# Tuning the band gap of H7C11N (P2_1/c) through the pressure

Here the task is to find which pressure gives H7C11N (P2_1/c) a band gap of 1.85 eV, within 0.01 eV, and rVV10 calculations in VASP 6.6.1 do the work. Now, runs can be done at 0, 1, 2 and 4 GPa, but not at any other setting.

Our opening run at 0 GPa yields 2.04 eV. The first run lay at the limit of the available settings, and its value is too high. Of the settings left, 1 GPa is taken next. The result is 1.97 eV. Following a straight line through the last two results lands us near 2.7 GPa. Running at the closest setting, 2 GPa, we get 1.93 eV. A straight line through the last two runs reaches the target at about 4.0 GPa. The nearest setting we can use is 4 GPa, and it gives 1.85 eV. So we have hit the target of 1.85 eV within the tolerance, and it took four runs in total.